## Selecting a crystal by band gap from crystals that contain calcium

Which of 9 crystals that contain calcium has a band gap of 4.1 eV, within 0.2 eV? The band gap is calculated with DD-RSH-CAM in VASP, one candidate at a time. The geometries used here had been relaxed with r2SCAN. Known values of the mean atomic mass for all candidates:

```
candidate  structure  mean atomic mass (u)
SrCa2S3        P-3m1                 43.99
Ca2SiO4       I4/mmm                 24.61
Ca2MgO3        P-3m1                 25.41
CaCdF4        P4/mmm                 38.08
SrCa2Te3       P-3m1                 91.76
Ca2CdO3        P-3m1                 40.09
CaO        rock salt                 28.04
SrCa2As2       P-3m1                 63.52
SrCa2Se3       P-3m1                 67.45
```

The search is guided by a trend seen in earlier results for crystals that contain calcium: where the mean atomic mass is higher, the band gap is mostly smaller. First comes Ca2SiO4. Its band gap is 8.2 eV. The result is too high. A crystal with a higher mean atomic mass follows, SrCa2As2 at 63.52 u, and gives 2.4 eV. The result is too low. A crystal with a lower mean atomic mass follows, SrCa2S3 at 43.99 u, and gives 4.0 eV. This is the crystal that was looked for, and the search stops here.